Which of 13 crystals of space group R-3m reaches a density of 7.48 g/cm³, within 0.20 g/cm³? We answer this with PBEsol in SIESTA, calculating one candidate at a time. The mean atomic mass is available in advance for every candidate and appears in the table below.

```
candidate  mean atomic mass (u)
YAlN2                        36
Al2Ni5Pt                     68
InCo3SnS2                    68
Al5Ni2                       36
Hf4WC5                       96
TiZnH6                       15
Pb2SeS                      131
NaSn2As2                     82
AgInTe2                     119
Mn2NF                        36
HfSnSe4                     102
Zr4HfC2N3                    61
FePd                         81
```

This trend holds for crystals of space group R-3m in earlier results: as the mean atomic mass gets higher, the density mostly gets higher. It guides which candidate comes next. The search begins with Pb2SeS, which gives 7.92 g/cm³. That is too high, so the next candidate has a lower mean atomic mass: HfSnSe4, at 102 u. It gives 6.99 g/cm³. A straight line through the last two results puts the target at a mean atomic mass of about 117 u. Among the remaining candidates, AgInTe2 comes nearest (119 u), and it gives 7.54 g/cm³. With this result inside the tolerance, the search is complete.